Searching crystals that contain copper for a given mean nearest-neighbour distance

Question: which of 13 crystals that contain copper has a mean nearest-neighbour distance of 1.8861 Å, within 0.0400 Å? We calculate the mean nearest-neighbour distance with PBEsol in Quantum ESPRESSO, one candidate at a time. Each candidate with its mean atomic mass, which we already have:

```
candidate          mean atomic mass (u)
NaCuHgTe2 (P-4m2)                108.47
Ni2Cu2Ru (I4/mmm)                 69.11
Cu2Pt (P-3m1)                    107.39
CsCu2I3 (Cmcm)                   106.78
CsNa2CuTe2 (P4mm)                 82.94
CuAgS (Pnma)                      67.83
Al4CuRh (P4/mmm)                  45.73
CuRhO2 (R-3m)                     49.61
Cu2PdSn (P2_1/m)                  88.06
InCu (WC type)                    89.18
CuRh2O4 (spinel)                  47.62
ScInCu2O4 (R-3m)                  43.86
Al6Ni4CuPt (Pm)                   54.61
```

In earlier results for crystals that contain copper, mean atomic mass and mean nearest-neighbour distance mostly rise together: a higher mean atomic mass, a larger mean nearest-neighbour distance. That tells us where to look. The first run, for Ni2Cu2Ru, gives 2.4661 Å. Too high, so we go to a lower mean atomic mass: ScInCu2O4 (43.86 u), which gives 1.8962 Å. That settles it. This crystal is the one looked for.